The task is to find the strain along [001] under uniaxial stress at which PtIrRuMo3 (Amm2) has a uniaxial stress of 4.312 GPa, within 0.800 GPa. For this, calculations are made with PBEsol in VASP. Runs are restricted to a fixed set of settings, namely -2.4, -1.2, +1.2 and +2.4 %.

First, the calculation is run at +2.4 %, giving 7.890 GPa. The result obtained so far is too high. This can be corrected by using the fact that more stretching needs more tensile stress. On that basis -1.2 % is chosen, giving -4.505 GPa. A linear estimate from the last two runs puts the target at about +1.4 %. Since the nearest setting that can be used is +1.2 %, the next run is made there. It gives 4.189 GPa. The result is close enough to the target, 4.312 GPa, and no further runs are needed. In total, three runs were made.

All runs described above are listed in the table below, in the order in which they were made.

| strain (%) | uniaxial stress (GPa) |
|---|---|
| 2.4 | 7.890 |
| -1.2 | -4.505 |
| 1.2 | 4.189 |